**Finding the pressure that gives GeBiSbSe4 (I-4m2) a chosen mean nearest-neighbour distance**

We want to find the pressure at which GeBiSbSe4 (I-4m2) has a mean nearest-neighbour distance of 2.736 Å, within 0.006 Å. To find it, we use calculations with PET-OMAD-S, carried out in UPET. Calculations are available only at the following settings: 0, 2, 4 and 8 GPa.

The search begins at 0 GPa, where the result is 2.798 Å. The value so far is too high. Since pressure usually brings the atoms closer together, the next setting should lie on the side this indicates, so we try 2 GPa. It gives 2.764 Å.

A linear estimate from the last two runs puts the target at about 3.6 GPa. The nearest setting we can use is 4 GPa, and it gives 2.735 Å. This is within the tolerance of the target, so the search ends here.